We search for the pressure that brings the lattice parameter a of AlCuAg (P3m1) to 2.751 Å, allowing 0.003 Å, using r2SCAN in the unnamed plane-wave code. Only the settings 0, 3, 6 and 9 GPa can be computed, and the search is restricted to them.

A first run at 3 GPa yields 2.790 Å. The current result is too high, and pressure usually shortens the lattice parameters. The search accordingly continues with 9 GPa and obtains 2.751 Å. This is within the tolerance, so the search stops here.